Using VASP with LDA, we calculate the volume per atom of 13 crystals that contain indium one at a time until one comes within 0.60 Å³ of 23.77 Å³. Each candidate's mean atomic mass is known in advance, as the following table shows.

| candidate | mean atomic mass (u) |
|---|---|
| GaInS3 (Cmc2_1) | 56.14 |
| In2CuAsSe2 (I-4m2) | 87.67 |
| GaInSe2 (I4/mcm) | 85.62 |
| AlInCu2O4 (P2/m) | 41.61 |
| Ga4InP5 (R3m) | 54.86 |
| In2O3 (R-3c) | 55.53 |
| Al3InP4 (Pmm2) | 39.96 |
| In3AsP2 (Imm2) | 80.22 |
| InPt7 (Fm-3m) | 185.05 |
| GaInO3 (R3c) | 46.51 |
| GaIn3Se3S (P3m1) | 85.39 |
| AlInCu2O4 (C2/m) | 41.61 |
| Ga2In3As2P3 (Imm2) | 72.67 |

For crystals that contain indium, a higher mean atomic mass has mostly gone along with a larger volume per atom in earlier results. That trend guides which candidate to try.

We begin with Ga4InP5, whose volume per atom comes out as 20.64 Å³.

The last result is too low, which points to a crystal with a higher mean atomic mass. For Ga2In3As2P3, with 72.67 u, we get 23.64 Å³.

This is the crystal we were looking for, so the search stops here.